**Target minimum direct gap of LiLaTiO4 (P4/nmm) reached through the biaxial strain in the (001) plane**

Calculations with PBE in the unnamed plane-wave code are used to find the biaxial strain in the (001) plane at which LiLaTiO4 (P4/nmm) has a minimum direct gap of 2.47 eV, to within 0.01 eV. Calculations are available for -2.25, -1.5, -0.75 and 0 % only.

The first calculation, at 0 %, results in 2.45 eV. The first run was made at the extreme setting and gave a value that is too low, so only settings on one side remain. The next run, at -1.5 %, gives 2.50 eV.

A straight line through the last two runs reaches the target at about -0.60 %. The nearest available setting, -0.75 %, gives 2.47 eV. With this, the tolerance is satisfied. In total, three runs were made.